A search among crystals that contain aluminium for a given minimum direct gap

This search goes through 10 crystals that contain aluminium to find one with a minimum direct gap of 2.9 eV within 0.2 eV. The calculations use vdW-DF-C09 in SIESTA, one crystal at a time. These calculations start from structures that had previously been relaxed with PBEsol. For all candidates, the mean atomic mass is known in advance. The values are as follows.

| candidate | structure | mean atomic mass (u) |
|---|---|---|
| Al5GaAs6 | P31m | 54.5 |
| AlInCu2O4 | C2/m | 41.6 |
| GaAlN2 | P-4m2 | 31.2 |
| Al2GaF9 | P4/mmm | 24.6 |
| AlInB2N4 | R3m | 27.4 |
| ScAl3In2N6 | P3m1 | 36.6 |
| Al3Ga2AsP4 | R3m | 41.9 |
| AlInP2 | P-4m2 | 50.9 |
| ScAlN2 | P-4m2 | 25.0 |
| Al2O3 | R-3c | 20.4 |

In earlier results for crystals that contain aluminium, crystals with a higher mean atomic mass were mostly found to have a smaller minimum direct gap. This is taken into account when selecting the next candidate.

We start with Al5GaAs6, which gives 1.6 eV. This is too low, so a crystal with a lower mean atomic mass is next: AlInP2, whose mean atomic mass is 50.9 u. It gives 1.8 eV. Following a straight line through the last two results, the target should lie near a mean atomic mass of 31.1 u. The closest remaining candidate, GaAlN2 at 31.2 u, gives 2.9 eV. The search ends with GaAlN2, whose result of 2.9 eV meets the target after three runs.